## Which of the crystals of space group R32 has the wanted band gap?

Our aim was to find a candidate among 9 crystals of space group R32 with a band gap within 0.20 eV of 1.01 eV. The calculations were done one crystal at a time in VASP with LAK. All crystal structures come from an earlier relaxation with PBEsol.

Here is the mean atomic mass of each candidate, which is known before the search starts.

```
candidate  mean atomic mass (u)
LaSc2InO6                 43.96
ScGaO3                    32.54
CaSc2ZrO6                 31.72
Ni3S2                     48.04
AlInO3                    37.96
SrSc2ZrO6                 36.48
LiP2HO6                   16.59
Y2ZrPbO6                  57.22
BaAl2RuO6                 38.84
```

Our choice was guided by earlier results for crystals of space group R32, where those with a higher mean atomic mass mostly have a smaller band gap.

We started with CaSc2ZrO6, which gives 3.81 eV. This is too high, so next we tried a crystal with a higher mean atomic mass: Ni3S2, whose mean atomic mass is 48.04 u. It gives 0.00 eV. The linear estimate from the last two results is a mean atomic mass of about 43.71 u. We chose LaSc2InO6, the nearest of those left at 43.96 u, and got 3.04 eV. We made three runs in total and did not find the crystal we were after. From what we have seen so far, and following the rule that guided the search, its mean atomic mass should be somewhere between 43.96 u and 48.04 u. Unfortunately, no candidate we have not tried yet lies between those two values. The best we managed was 0.00 eV, for Ni3S2.